Target: a minimum direct gap of 4.42 eV for Hf2TiSiO8 (Cmm2), within 0.01 eV. Parameter: biaxial strain in the (001) plane. Method: GLLB-SC in GPAW. The input structures were relaxed with PBEsol prior to this work. Permitted settings for the runs: -3, -2, -1 and 0 %.

A first calculation at 0 % yields 4.31 eV. The first run used a setting at one end of the range, and its result was too low. Only settings on one side of it remain, so −2 % is run next. It gives 4.42 eV. The result is within the tolerance, so no further runs are needed. Total: two runs.